We ask at which strain along [11-20] under uniaxial stress the minimum direct gap of Ga3InSe2S2 (P3m1) reaches 0.830 eV, within 0.010 eV, and answer this with calculations using PBE+D3(BJ) in VASP. Only the settings -1, 0, +1 and +2 % enter the calculations, so the answer must come from among them.

The first run, at +2 %, gives 0.687 eV. Because the opening run already sits at the end of the range and falls short of the target, the search can only continue in one direction. The next run uses +1 % and yields 0.761 eV.

Drawing a straight line through the two latest results puts the target near +0.1 %. At 0 %, the closest setting on offer, the result is 0.835 eV. This is within the tolerance of the target value, so the search ends.

The table below lists every run described above, in the order in which it was made.

| strain (%) | minimum direct gap (eV) |
|---|---|
| 2 | 0.687 |
| 1 | 0.761 |
| 0 | 0.835 |